Question: at what biaxial strain in the (111) plane is the volume per atom of MnNiRhSn (F-43m) equal to 14.421 Å³, within 0.030 Å³? Method: PBEsol calculations with VASP 6.6.1. Keep in mind that runs can be done at 0, +1, +2 and +3 % and nowhere in between.

A first run at 0 % gives 14.227 Å³. The value is too low. Since stretching a crystal usually gives it more volume, the next setting to try is +1 %, which gives 14.406 Å³. The result is within the tolerance, so no more runs are needed. The search took two runs.